### Matching a desired band gap within a set of crystals that contain zinc

The task is to find, among 10 crystals that contain zinc, a crystal whose band gap is 4.410 eV, allowing a deviation of 0.100 eV. We calculate the candidates one after another with HSE06 in the unnamed code. Before we begin, it is helpful to see the volume per atom of each candidate. The values in the table come from earlier calculations.

```
candidate	structure	volume per atom (Å³)
SrZnCuGe2	I-4m2	19.506
TiZn2SnO6	R3	10.903
MgZn3Se4	Cm	23.973
HfZnN2	P3m1	12.103
BaZnSi	P6_3/mmc	27.165
Sr2ZnBiP	P2_1/m	31.322
Ba3ZnN2O	P4/mmm	22.052
ZnAl4As4Se	R3m	22.985
Zn3Al3Sb2AsSe3	Cm	25.217
ZnSnO3	R-3	11.421
```

Within crystals that contain zinc, earlier results show that the band gap is mostly smaller when the volume per atom is larger. This observation guides the choice that follows.

The first candidate is Ba3ZnN2O, with a calculated band gap of 1.310 eV. Because this is too low, the next run is for TiZn2SnO6, a crystal with a smaller volume per atom (10.903 Å³). It yields 4.466 eV. With this result we have found the crystal we were looking for, and no further candidates need to be examined.